Which of the crystals that contain antimony has the wanted basal-plane lattice thermal conductivity at 300 K

The target is a basal-plane lattice thermal conductivity at 300 K of 32 W/(m K), within 1 W/(m K), and the candidates are 10 crystals that contain antimony. Calculations with PBEsol in VASP 6.6.1 are run for one of them at a time. Before choosing, we list the transverse speed of sound of each candidate, which earlier calculations have already provided.

```
candidate,transverse speed of sound (km/s)
In3SbP2 (I-4m2),2.249
KMgSb (P4/nmm),2.160
AlGa2In2Sb5 (I-4m2),2.173
GaSb (R-3m),2.280
AlBSbAs (R3m),3.362
AlIn2Sb3 (I-4m2),2.099
Al3Sb2As (P3m1),2.766
Al2GaSb2As (I-4m2),2.670
Al3GaIn2Sb6 (P3m1),2.235
Al2SbAs (P3m1),2.826
```

We are guided by earlier results for crystals that contain antimony, in which those with a higher transverse speed of sound mostly show a higher basal-plane lattice thermal conductivity at 300 K. First we calculate AlIn2Sb3 and obtain 11 W/(m K). That is too low, so we turn to a crystal with a higher transverse speed of sound: Al2SbAs, whose transverse speed of sound is 2.826 km/s. It gives 32 W/(m K). With this crystal the target of 32 W/(m K) is met, and the search ends after two runs.